At which biaxial strain in the (010) plane does Al4Sb3As (Cm) have a volume per atom of 28.758 Å³? A deviation of up to 0.060 Å³ is accepted. The search uses PET-OMat-S calculations run in UPET. No runs can be made at settings other than -1.5, -0.75, 0, +0.75 and +1.5 %.

A first run at 0 % gives 28.435 Å³.

The current value is too low. It is known that stretching a crystal usually gives it more volume. The next setting is chosen on that basis. The run uses +1.5 %. It gives 29.032 Å³.

The last two results define a straight line. It meets the target near +0.81 %. The next run is at +0.75 %, the nearest available setting, and gives 28.724 Å³.

The tolerance is met. The search concludes with three runs in total.